**Finding a crystal with a wanted density of states near the Fermi level among crystals that contain indium**

We calculate the density of states near the Fermi level of 13 crystals that contain indium with LDA in GPAW 26.7.0, one candidate at a time, until one comes within 0.010 states/eV per atom of 0.286 states/eV per atom.

For reference, the candidates and their mean nearest-neighbour distances from earlier calculations are:

| candidate | structure | mean nearest-neighbour distance (Å) |
|---|---|---|
| ScInAg2 | Heusler | 2.854 |
| InTlSe2 | I4/mcm | 2.780 |
| MgInNi2 | Heusler | 2.604 |
| InBSb2 | P3m1 | 2.398 |
| InAuSn2 | P-3m1 | 2.836 |
| InAg | Fd-3m | 2.931 |
| TiInFeCo | F-43m | 2.558 |
| In2PN | P3m1 | 2.241 |
| LiIn2Ir | Heusler | 2.760 |
| MnInPd2 | Heusler | 2.698 |
| Li2InPd | F-43m | 2.698 |
| ZrInCu2 | Heusler | 2.715 |
| Hf2InAg | P4mm | 2.926 |

For crystals that contain indium, earlier calculations suggest that mean nearest-neighbour distance and density of states near the Fermi level tend to rise together. The choice of the next candidate follows this trend.

We start with InBSb2, which gives 0.228 states/eV per atom.

That is too low, so we move to a crystal with a larger mean nearest-neighbour distance: TiInFeCo, at 2.558 Å. It gives 0.296 states/eV per atom.

That matches 0.286 states/eV per atom within the tolerance, so this crystal is the one, found after two runs.